I looked for the strain along [001] under uniaxial stress that brings the volume per atom of SnPbTeSe (P4/mmm) to 30.9 Å³, within 0.1 Å³, using PET-OMAD-S in UPET 0.3.1 and trying one setting after another. The settings open to us are -1.5, 0, +1.5 and +3 %, and no other values can be run.

To begin with I tried −1.5 %, which gave 29.7 Å³. Since the value was too low and stretching a crystal usually gives it more volume, the sensible next step was +1.5 %. It gave 30.5 Å³. On a straight line through the previous two points the target falls at about +3.0 %. Taking the nearest setting, +3 %, gave 30.9 Å³. Since this lies within the tolerance, the search was complete after three runs.